Which of the crystals of three elements has the wanted mean nearest-neighbour distance?

In this exercise we search among 13 crystals of three elements for one whose mean nearest-neighbour distance is 2.14 Å within 0.04 Å. Each candidate is calculated in turn with PBE in SIESTA 5.4.2. Each candidate is listed below together with its mean atomic mass, which is known beforehand.

```
candidate          mean atomic mass (u)
HfTi5N6 (P-6m2)                      42
CaIrSi3 (I4mm)                       63
Cd4CuAs3 (P-6m2)                     92
BaAg2O2 (P-3m1)                      77
CrFeNi2 (P4mm)                       56
LaOs3Sn2 (P6/mmm)                   158
NbGaO4 (Cmmm)                        38
Nb4CN4 (I4/m)                        49
Sr3Ca4La (Im-3m)                     70
BaInAs (P3m1)                       109
FeCuH4 (Cmmm)                        21
AlCu2Ru (R-3m)                       64
Al2CuAg (P-3m1)                      56
```

Earlier results for crystals of three elements show that those with a higher mean atomic mass mostly have a larger mean nearest-neighbour distance, and we use this to guide the choice among the candidates. The first candidate is Cd4CuAs3, and its mean nearest-neighbour distance comes out as 2.79 Å. We are above the target and therefore move to a lower mean atomic mass. For Nb4CN4, at 49 u, we find 2.12 Å. With this result the search ends, since the crystal matches the target of 2.14 Å.